Shear modulus across crystals of space group F-43m that contain nickel: a screening study

Which of the 11 crystals of space group F-43m that contain nickel reaches a shear modulus of 46.7 GPa, within 1.0 GPa? To answer this, PET-OMat-S calculations in UPET are run for one candidate at a time.

The table below lists the volume per atom for each candidate, taken from earlier calculations.

| candidate | volume per atom (Å³) |
|---|---|
| ZnCo4NiS8 | 15.257 |
| LuAlNiRe | 15.940 |
| NiCuRh4S8 | 16.762 |
| Ni4GeS8 | 17.544 |
| AlCoNiRu | 12.333 |
| CeZrNi4 | 14.805 |
| TiNi4Mo | 12.381 |
| AlNiCu2 | 11.956 |
| AlCoNiIr | 12.488 |
| AlNi4CuSe8 | 19.076 |
| TiNiWMo | 14.718 |

Guiding the choice is a trend seen in earlier results for crystals of space group F-43m that contain nickel, where a larger volume per atom mostly goes with a lower shear modulus.

1. The first candidate is TiNi4Mo, with a shear modulus of 91.7 GPa.
2. This is too high, so a crystal with a larger volume per atom is next: Ni4GeS8, with 17.544 Å³. It gives 18.6 GPa.
3. The last two results, joined by a straight line, point to a volume per atom near 15.559 Å³. Next is ZnCo4NiS8, whose volume per atom of 15.257 Å³ is closest, and it gives 37.2 GPa.
4. Linear estimation from the last two results suggests a volume per atom of about 14.089 Å³. With 14.718 Å³, TiNiWMo is the nearest candidate left. It yields 61.4 GPa.
5. From a linear estimate through the last two results, the target lies near a volume per atom of 15.045 Å³. The closest remaining candidate is CeZrNi4, at 14.805 Å³, which gives 43.3 GPa.

No remaining candidate has a volume per atom between 14.718 Å³ and 14.805 Å³, which is where the results so far and the guiding rule put the wanted crystal. The search therefore ends without finding it. The nearest value was 43.3 GPa, obtained for CeZrNi4.